The task is to find which of 11 crystals of three elements has a bulk modulus of 177.4 GPa, within 6.0 GPa. The bulk modulus is calculated for one candidate at a time with rigid-ion Morse in LAMMPS.

Earlier calculations have already provided the volume per atom of these candidates. They are listed here.

```
candidate,volume per atom (Å³)
SrCaO2 (R-3m),15.201
ScAl3O6 (R32),9.281
Mg3ZnO4 (C2/m),9.407
Mg2Ge3O8 (C2/m),10.553
Sr2TiO4 (I4/mmm),13.840
Sr3MgO4 (P4/mmm),15.490
CaZn3O4 (P-43m),13.121
ZnCoO2 (P3m1),11.794
SrZrO3 (Pnma),14.027
Al2SiO5 (C2/c),8.487
ZrGeO4 (P2/c),12.204
```

To choose the next candidate, the workflow relies on earlier results for crystals of three elements: in these, a larger volume per atom mostly comes with a lower bulk modulus.

First up is SrCaO2, with a result of 95.2 GPa.

Since the value is too low, we pick ZnCoO2, whose volume per atom is smaller at 11.794 Å³. The calculation gives 133.1 GPa.

That is too low, so the next candidate has a smaller volume per atom: Mg2Ge3O8, with 10.553 Å³. It gives 160.2 GPa.

The linear estimate from the last two results is a volume per atom of about 9.765 Å³. We take Mg3ZnO4, the nearest candidate left with 9.407 Å³, and obtain 173.3 GPa.

Since this matches 177.4 GPa within the tolerance, the search ends with this crystal.